Among 12 crystals that contain sulfur, we look for one with a maximum zone-centre phonon frequency without LO shift of 341 cm⁻¹, to within 4 cm⁻¹. Candidates are calculated one after another with Stillinger-Weber in LAMMPS. The mean atomic mass of each candidate is already known and is listed below.

| candidate | structure | mean atomic mass (u) |
|---|---|---|
| Zn2Cd3Se3S2 | Cm | 77 |
| Zn4CdSe4S | R3m | 72 |
| Zn2SeS | Pmn2_1 | 60 |
| Hg5TeSeS3 | R3m | 131 |
| Zn3Cd3Se5S | P3m1 | 80 |
| Zn5Te2SeS2 | R3m | 73 |
| Cd4TeS3 | P-43m | 84 |
| Cd2Hg6Se3S5 | P3m1 | 114 |
| Zn3HgSe2S2 | Pmm2 | 77 |
| Cd5Se4S | R3m | 91 |
| Hg4Te2SeS | P-42m | 146 |
| Zn3CdTe3S | Pm | 90 |

For crystals that contain sulfur, earlier results link mean atomic mass and maximum zone-centre phonon frequency without LO shift: where the mean atomic mass is higher, the maximum zone-centre phonon frequency without LO shift is mostly lower. This trend guides the choice.

Starting with Zn2Cd3Se3S2, the maximum zone-centre phonon frequency without LO shift comes out as 425 cm⁻¹. Above the target: the next choice is Hg5TeSeS3, with a higher mean atomic mass of 131 u, giving 340 cm⁻¹. The match is within the tolerance, so the search over crystals is complete.